We looked for a crystal with an effective hole mass of 0.69 mₑ, within 0.03 mₑ, among 9 crystals that contain lithium. Each candidate was calculated in turn with LDA (VWN) in FLEUR. The crystal structures had been relaxed beforehand with PBEsol. Earlier calculations had already given the band gap for every candidate. These values are collected below.

```
candidate,structure,band gap (eV)
NaLiSe,P4/nmm,2.3
Li6SeS2,I4/mmm,3.0
LiZnP,half-Heusler,1.2
CaLiH3,cubic perovskite,0.9
CsLiSe,P4/nmm,2.3
Li2Te,antifluorite,2.3
Cs2LiBiBr6,Fm-3m,2.8
Li3Bi,Fm-3m,0.4
SrLi4Se2I2,P4/mmm,1.9
```

The selection was guided by earlier results for crystals that contain lithium, in which the effective hole mass was mostly larger where the band gap was larger. For Li3Bi, the first candidate, the effective hole mass was 0.22 mₑ. As the value was below the target, LiZnP was calculated next, having a larger band gap, 1.2 eV. It gave 0.21 mₑ. Against expectation, the result for LiZnP lay further from the target, showing that the band gap was not all that counted. Further candidates followed. Since the result was too low, the search moved to NaLiSe, a crystal with a larger band gap of 2.3 eV. Its value was 0.72 mₑ. This crystal matched the target, and the search was complete after three runs.